Which of 13 crystals that contain cadmium has an effective hole mass of 0.438 mₑ, within 0.010 mₑ? We calculate effective hole mass for one candidate at a time, at the PBEsol level with GPAW with local orbitals. From earlier calculations, the band gap of every candidate is already known and is given in the following table.

| candidate | structure | band gap (eV) |
|---|---|---|
| Zn3CdSe3S | R3m | 1.1 |
| CdPbTeSe | P3m1 | 0.6 |
| BeCd2Se3 | I-4m2 | 1.0 |
| ZnCd2SeS2 | Imm2 | 1.0 |
| BeCdSeS | P3m1 | 0.9 |
| MgCd2Te2Se | P3m1 | 0.8 |
| ZnCdTe2 | P-4m2 | 0.9 |
| Cd4Te2SeS | Cm | 0.4 |
| MgCdTe2 | P-4m2 | 1.4 |
| Cd3HgSeS3 | P3m1 | 0.4 |
| Be3CdSe3S | R3m | 2.6 |
| MgZnCd2Se4 | Pm | 1.1 |
| Mg3CdSe3S | R3m | 2.0 |

Among crystals that contain cadmium, a larger band gap has mostly gone with a larger effective hole mass in earlier results. The choice of candidates follows this trend.

For BeCdSeS, the first candidate, the calculated effective hole mass is 0.343 mₑ. A larger band gap is needed, and MgCdTe2 (1.4 eV) is calculated next, returning 0.270 mₑ. With MgCdTe2, the rule of thumb based on band gap fails, and the result moves away from the target. The search continues. Since the value is too low, Be3CdSe3S is tried next, having a larger band gap of 2.6 eV. It yields 0.459 mₑ. Next is Mg3CdSe3S, whose band gap of 2.0 eV is smaller. Its result is 0.440 mₑ. With a result of 0.440 mₑ, Mg3CdSe3S reaches the target of 0.438 mₑ in four runs.